Using r2SCAN in VASP 6.6.1, runs on CdSe (zinc blende) are made at several values of share of Se replaced by S until the lattice parameter a comes to 6.016 Å, within 0.010 Å. Only the settings 0, 25, 50, 75 and 100 % were available for the calculations.

The series began at 100 %, with a result of 5.888 Å. Because the first run was made at the extreme setting and its result was too low, the search can proceed in one direction only. The run at 75 % followed and gave 5.951 Å.

A straight line through the last two runs reaches the target at about 49 %. The nearest available setting, 50 %, gave 6.014 Å. The target is thus met within the tolerance, and the search concludes.

The runs described above are listed below in the order in which they were carried out.

```
share replaced (%)	a (Å)
100	5.888
75	5.951
50	6.014
```